### Identification of a crystal with a prescribed minimum direct gap among crystals of space group Pmm2

The task is to identify which of 10 crystals of space group Pmm2 has a minimum direct gap of 1.00 eV within 0.06 eV. Candidates are calculated one after another with LDA, using VASP 6.6.1. The geometries were not relaxed in these calculations but had been optimized earlier with PBE+D3(BJ).

The candidates are listed below together with their mean atomic masses, which are known in advance.

```
candidate   mean atomic mass (u)
Mg2ZrGeO6                     31
W3MoSe8                      107
W3MoS8                        75
AlB3N4                        14
Mo2SeS3                       61
WMo3S8                        61
WMo3Se8                       92
ZrGePb2O6                     67
Sr2ZrGeO6                     44
W3MoTe4Se4                   123
```

For crystals of space group Pmm2, a higher mean atomic mass has been found in earlier results to go mostly with a smaller minimum direct gap, and the selection was guided accordingly. Starting with Mg2ZrGeO6, a value of 2.75 eV is obtained. This result is too high, so a crystal with a higher mean atomic mass is taken next: W3MoSe8, with a mean atomic mass of 107 u. It gives 1.02 eV. This crystal is thus the one sought, and no further candidates were calculated. In total, two runs were made.